Which of 11 crystals that contain selenium has a band gap of 4.0 eV, within 0.2 eV? The band gap is calculated for one candidate at a time with LAK in VASP. Structural relaxation preceded the calculations and was done with r2SCAN.

For each candidate the mean atomic mass is known beforehand:

```
candidate     structure  mean atomic mass (u)
NaHSeO4          P2_1/c                  23.9
MgZn5TeSe3S2         Pm                  65.0
GaIn2Se3           Immm                  89.4
Cd5SeS4             R3m                  76.9
Na3SeO4F         I4/mcm                  25.7
Rb2PbSeSO6         R-3m                  53.2
SnSe2O6            Pa-3                  41.4
ScAl2InSe6           Cm                  68.8
Al3GaTe3Se         Immm                  76.6
Mg6CdTe4Se3         R3m                  71.8
TeSe3              Fmmm                  91.1
```

Among crystals that contain selenium, a higher mean atomic mass has mostly gone with a smaller band gap in earlier results. The choice of candidates follows this rule. For GaIn2Se3, the first candidate, the band gap comes out as 0.0 eV. Too low, so the search turns to a lower mean atomic mass, choosing SnSe2O6 (41.4 u), which gives 4.0 eV. This crystal is therefore the one sought, and the search ends.